# Finding the right change in volume per atom among point defects in crystals that contain tellurium

Which of 11 point defects in crystals that contain tellurium has a change in volume per atom of −3.537 %, within 0.200 %? We calculate the change in volume per atom for one candidate at a time with PBE+D3(BJ) in VASP.

Earlier calculations give the distance to the site's neighbours of each candidate, as listed below.

```
candidate   crystal structure                      defect  mean distance to neighbours (Å)
TiTe2               CdI2 type   P-doped, cell of 27 atoms                             2.41
GaInTeSe                P-6m2  Cd-doped, cell of 32 atoms                             2.79
ZrHfTeSeS2                 Pm  Cl-doped, cell of 24 atoms                             2.68
ZrTeSe                  P-6m2                      25% As                             2.60
ReMoTeS3                 P3m1  Sb-doped, cell of 24 atoms                             2.80
MoTeS                   P-3m1  Bi-doped, cell of 24 atoms                             2.86
NbTeS                   P-6m2  Bi-doped, cell of 24 atoms                             2.92
Sb2Te2Se                 R-3m  As-doped, cell of 35 atoms                             2.75
Bi4Te3S3                  R3m  Se-doped, cell of 30 atoms                             3.05
NbWTe2Se2                P3m1  Bi-doped, cell of 24 atoms                             2.91
Mo4Te3Se5                P3m1   S-doped, cell of 36 atoms                             2.41
```

Among point defects in crystals that contain tellurium, earlier results indicate that the distance to the site's neighbours and the change in volume per atom tend to rise together. This is used to guide the choice.

Our first calculation, for Cd-doped GaInTeSe, yields −1.295 %.

The last result is too high, which points to a crystal with a smaller distance to the site's neighbours. For ZrTeSe with 25% As, with 2.60 Å, we get −3.537 %.

The result of −3.537 % for ZrTeSe with 25% As is close enough to −3.537 %, so we stop here after two runs.